# Finding the pressure for a set lattice parameter c in ZnCd2Te3 (I-4m2)

This entry finds the pressure at which the lattice parameter c of ZnCd2Te3 (I-4m2) reaches 18.8941 Å, within 0.0200 Å. Calculations with Stillinger-Weber in LAMMPS 22 Jul 2025 supply each value. Only the settings 0, 1, 2, 3 and 4 GPa are available for this search.

The first run, at 0 GPa, gives 19.0467 Å. So far the result is too high, and pressure usually shortens the lattice parameters. The next run therefore uses 2 GPa and yields 18.7640 Å. A straight line through the last two runs reaches the target at about 1.1 GPa. The nearest available setting is 1 GPa, and it gives 18.8980 Å. With this result inside the tolerance, the search concludes after three runs.